Finding the biaxial strain in the (0001) plane that gives Si9Ge (R3m) the wanted minimum direct gap

The question is at which biaxial strain in the (0001) plane the minimum direct gap of Si9Ge (R3m) reaches 1.624 eV, within 0.010 eV. I answered it with PBE calculations in VASP. Runs are limited to -2.25, -1.5, -0.75 and 0 %, and no other settings are available.

First run: 0 %, giving 1.333 eV. Since the first run used an extreme setting and its value was too low, the search can only move one way from there. The next run, with −1.5 %, gave 1.552 eV.

Drawing a straight line through the last two results puts the target at roughly −1.99 %. The closest available setting, −2.25 %, gives 1.624 eV. That sits within the tolerance of the target, so no further runs are needed. Total: three runs.